Which of these 10 crystals of space group R3 has a band gap of 2.439 eV, within 0.100 eV? I calculated the band gap one candidate at a time with LDA in FLEUR MaX-R8.1. The geometries used here were relaxed with PBEsol first. For reference, the mean atomic mass of each candidate, known beforehand:

```
candidate     mean atomic mass (u)
Al2Ga3Bi3O12                    54
Co3NiSi4                        43
Co3PdSi4                        49
Al3GaO6                         25
HfTiCd2O6                       55
Na2BiSbO6                       47
Zn2GeSnO6                       42
Nb3V3GaGe                       72
MgCdGe2O6                       38
Co3PtSi4                        61
```

Past results on crystals of space group R3 point one way. A higher mean atomic mass usually comes with a smaller band gap, and that helps decide what to try. The first run is for Co3PdSi4: 0.000 eV. The result is below the target, so the next candidate should have a lower mean atomic mass. Al3GaO6 has 25 u and comes out at 4.771 eV. A straight line through the last two results puts the target at a mean atomic mass of about 37 u. Among the remaining candidates, MgCdGe2O6 comes nearest, at 38 u. It gives 2.447 eV. That is the one. Finished after three runs.